Target: a maximum zone-centre phonon frequency without LO shift of 322.1 cm⁻¹, within 30.0 cm⁻¹. Candidates: 15 crystals of space group P4/mmm. Method: PBE in VASP 6.6.1, one calculation per candidate.

The mean atomic mass of each candidate is already known and is listed below.

```
candidate  mean atomic mass (u)
ScTa                        113
NaBiSe2                      97
Pd2SiGe                      78
TiPtSi2                      75
Zn2CoAu                      97
Cd2SeS                       84
SiH2Se                       27
Na6IBrO2                     38
ZnGaCu2                      66
ZrHfGe2O6                    51
CuIr                        128
LaGa2BiO6                    58
TiNbRu2                      86
BaCaF4                       42
RuW                         142
```

In earlier results for crystals of space group P4/mmm, a lower maximum zone-centre phonon frequency without LO shift mostly came with a higher mean atomic mass, so the mean atomic mass serves as a guide.

1. We start with CuIr. Its maximum zone-centre phonon frequency without LO shift comes out at 238.0 cm⁻¹.
2. Since the value falls short, we turn to ScTa, with a lower mean atomic mass of 113 u. The result is 134.9 cm⁻¹.
3. The result for ScTa moved away from the target, against the rule of thumb, so mean atomic mass is not all that counts. The search goes on. Since the value falls short, we turn to NaBiSe2, with a lower mean atomic mass of 97 u. The result is 207.5 cm⁻¹.
4. A linear estimate from the last two results points to a mean atomic mass of about 72 u. The closest remaining candidate is TiPtSi2 (75 u), which gives 341.0 cm⁻¹.

That matches 322.1 cm⁻¹ closely enough, so this crystal is the one.